### Search over share of Te replaced by Se for a chosen lattice parameter a of CdCu2SiTe4 (Aem2)

Target: a lattice parameter a of 8.2024 Å for CdCu2SiTe4 (Aem2), within 0.0300 Å. Calculations with r2SCAN in the unnamed code search over share of Te replaced by Se. Available settings for runs: 0, 12.5, 62.5, 87.5 and 100 %, and none in between.

Starting at 12.5 % gives 8.5166 Å. One run cannot tell which way lowers the value. A run at 0 % gives 8.5807 Å.

On a straight line through the last two points, the target lies at about 74 %. A run at the nearest setting, 62.5 %, gives 8.2204 Å. This is within tolerance of the target, 8.2024 Å, and the search ends after three runs.